For GaInN2 (P3m1) we search for the strain along [0001] under uniaxial stress that gives a band gap of 0.27 eV within 0.01 eV. Each run is an AM05 calculation in Quantum ESPRESSO 7.5. The setup allows runs at -1.2, 0, +1.2 and +2.4 % and at nothing in between.

At 0 % the result is 0.34 eV.

We are above the target and do not yet know which way to move. So the next run is at +1.2 %, which gives 0.27 eV. That is within the tolerance, so the search ends here.